## Searching among crystals that contain tungsten for a chosen formation energy

Goal: find which of 9 crystals that contain tungsten has a formation energy of −0.73 eV/atom, within 0.03 eV/atom. We calculate the formation energy one candidate at a time with rev-vdW-DF2 in VASP 6.6.1. For each candidate, the mean nearest-neighbour distance is already known from earlier calculations. The table collects these values.

| candidate | mean nearest-neighbour distance (Å) |
|---|---|
| ZnCu2WO4 (P4/mmm) | 2.070 |
| WMo3O8 (P-6m2) | 2.040 |
| V2WMoS8 (P-6m2) | 2.381 |
| W2Mo2Te7Se (P3m1) | 2.704 |
| W3MoSe4S4 (Pm) | 2.458 |
| TaReW2S8 (P2/m) | 2.431 |
| WMoTe3S (Pm) | 2.574 |
| NbW3Se6S2 (P3m1) | 2.519 |
| Nb2W2Te7Se (Pm) | 2.728 |

For crystals that contain tungsten, earlier results link a larger mean nearest-neighbour distance to a higher formation energy in most cases. That guides which candidate comes next.

We start with WMoTe3S and get −0.34 eV/atom. Too high. We pick V2WMoS8 with a smaller mean nearest-neighbour distance of 2.381 Å and obtain −1.02 eV/atom. A straight line through the last two results puts the target at a mean nearest-neighbour distance of about 2.463 Å. Of the candidates left, W3MoSe4S4 comes nearest (2.458 Å) and gives −0.78 eV/atom. We need a higher value and turn to NbW3Se6S2, with a larger mean nearest-neighbour distance of 2.519 Å. It returns −0.71 eV/atom. That settles it. This crystal is the one sought, found after four runs.